How the mean nearest-neighbour distance of BN (wurtzite) responds to strain along [1-100] under uniaxial stress

The aim is to find the strain along [1-100] under uniaxial stress at which the mean nearest-neighbour distance of BN (wurtzite) reaches 1.572 Å, within 0.001 Å. Calculations with revPBE in Quantum ESPRESSO answer this. Calculations could be carried out at -2.4, -1.2, 0, +1.2 and +2.4 % and at no other settings.

At 0 %, the calculation yields 1.570 Å. The value obtained so far is too low. Since stretching a crystal usually moves its atoms apart, the search moves to +1.2 %. This run gives 1.573 Å. This is close enough to the target value of 1.572 Å. The search therefore ends. An interpolation between the runs places an exact value of 1.572 Å near +0.80 %.